Target: a strain normal to the plane of -1.3 % for Ba2SnPbO6 (P4/mmm), within 0.2 %. I vary the biaxial strain in the (001) plane and calculate with PBE, using VASP. I can only run the calculation at -3, -1.5, +1.5 and +3 %.

I begin with +1.5 % and get -0.7 %. So far the result is too high. I know that a crystal that is stretched in a plane usually gets thinner across it. That points to +3 %, and there I got -1.4 %.

This result is within the tolerance, so no further runs are needed. Interpolating between runs, I expect exactly -1.3 % at about +2.79 %.